## Finding the biaxial strain in the (11-20) plane that gives Mg4Zn3O7 (R3m) its desired band gap

Calculations with PBEsol, performed in VASP, are used to locate the biaxial strain in the (11-20) plane at which Mg4Zn3O7 (R3m) has a band gap of 2.54 eV, within 0.01 eV. Within this study, a crystal can be computed at -4.5, -3, -1.5 and 0 % only.

At -1.5 %, the starting point, the calculation returns 2.38 eV. The value falls short of the target. Since one point alone gives no direction, a further run follows at -4.5 %, yielding 2.54 eV. The result falls within the tolerance, which concludes the search.